Which of 12 crystals of three elements has a Debye temperature of 184 K, within 20 K? To answer this, the Debye temperature was calculated one candidate at a time using PBE in the unnamed plane-wave code.

Since the mean atomic mass is already available for every candidate, it is given in the following table.

| candidate | mean atomic mass (u) |
|---|---|
| GaIn3N4 (P-43m) | 59 |
| GaInSe3 (R-3) | 84 |
| TaNb3N4 (Pmm2) | 64 |
| ZrHfN2 (P4/nmm) | 74 |
| Sc4CN3 (Pm-3m) | 29 |
| FeCo2Ni (P4/mmm) | 58 |
| GaHO2 (Pnma) | 26 |
| GaInS2 (P4/mmm) | 62 |
| HfGeO4 (Cmmm) | 53 |
| Pd2BiAs (P-6m2) | 124 |
| VWO4 (Cmmm) | 50 |
| KGaF4 (I-4m2) | 31 |

The choice of candidates was guided by earlier results for crystals of three elements, which show that those with a higher mean atomic mass mostly have a lower Debye temperature. The first candidate is GaInS2, whose Debye temperature comes out as 265 K. As this is too high, a crystal with a higher mean atomic mass was needed, so ZrHfN2 (mean atomic mass of 74 u) came next and gave 556 K. This does not fit the rule of thumb, since the result for ZrHfN2 is further from the target, which means that more than the mean atomic mass is involved, and the search continues. Because the last result is too high, Pd2BiAs was taken next, as its mean atomic mass of 124 u is higher, and the calculation gives 144 K. Since the result is too low, I chose a crystal with a lower mean atomic mass next, namely GaInSe3 (84 u), and it gives 192 K. Since this result lies within the tolerance, this crystal is the one being looked for, and the search was complete after four runs.